Minimum direct gap among crystals that contain zirconium

Among 8 crystals that contain zirconium, one with a minimum direct gap of 4.59 eV, within 0.06 eV, was sought. Candidates were calculated one after another with LDA+U, using Quantum ESPRESSO 7.5. All crystals were taken in structures that had already been relaxed with r2SCAN.

The following table gives the known mean atomic mass of each candidate.

| candidate | mean atomic mass (u) |
|---|---|
| ZrTiS4 (C2/m) | 44.56 |
| SrCaZrTiO6 (F-43m) | 36.28 |
| ZrSiGeO6 (P2) | 31.99 |
| CaZrTiPbO6 (F-43m) | 48.24 |
| ZrO2 (P4_2/nmc) | 41.07 |
| ZrMnO3 (R3c) | 38.83 |
| Y4Zr3HfO14 (R-3m) | 46.90 |
| ZrTiO4 (C2/m) | 33.85 |

The search was guided by a trend seen earlier for crystals that contain zirconium: where the mean atomic mass was higher, the minimum direct gap was mostly smaller.

For the first candidate, ZrTiS4, the result was 0.95 eV. The value lay below the target, so ZrTiO4, with a lower mean atomic mass (33.85 u), followed. It gave 3.16 eV. Since the value fell short of the target, the next candidate was ZrSiGeO6, with a lower mean atomic mass of 31.99 u. Its result was 4.55 eV. With this result the crystal sought was found, and no further candidates were calculated.